### Choosing the pressure for a target lattice parameter c in CoNiPt2Si2 (R3m)

Our goal here: a lattice parameter c of 17.2307 Å for CoNiPt2Si2 (R3m), within 0.0200 Å, by choosing the right pressure. All runs are done with PBEsol in SIESTA. The available settings are 0, 3, 6 and 12 GPa. Nothing in between can be computed.

At 0 GPa, our first calculation gives 17.6684 Å. A value that is too high has to be corrected, and because pressure usually shortens the lattice parameters, the correction means going to 6 GPa. That run gives 17.4452 Å.

A linear estimate from the last two runs points to about 11.8 GPa. We take 12 GPa, the closest available setting, and get 17.2343 Å. The result lies within the tolerance, which completes the search.